To find the biaxial strain in the (100) plane at which the minimum direct gap of ZnAlGaO4 (Imma) comes to 2.97 eV within 0.04 eV, we ran PBEsol calculations in VASP 6.6.1. Calculations could be set up at 0, +1.5, +3 and +4.5 % and at no other settings.

At 0 %, the first calculation gave 3.20 eV. After the first run at the end of the range gave too high a value, the only settings left were on one side of it. We ran +1.5 % next. The result was 2.96 eV. It lay within the tolerance, and the search stopped there. Interpolating between the runs put the exact value of 2.97 eV at about +1.44 %.